### Controlling the in-plane stress of CuAuBi2S4 (Pm) with the biaxial strain in the (001) plane: a worked exercise

Our target is an in-plane stress of -0.5 GPa for CuAuBi2S4 (Pm), with a tolerance of 0.1 GPa. The quantity to vary is the biaxial strain in the (001) plane. Calculations are done with MACE-MPA-0 in MACE. Only the settings -1.5, -0.75, +0.75 and +1.5 % are available for the calculations.

At +0.75 %, the calculation gives 0.5 GPa.
Physics helps here: more stretching needs more tensile stress. The current value is too high. So we move to -0.75 %. Its result is -0.5 GPa.
The result agrees with the target -0.5 GPa within the tolerance. We stop after two runs.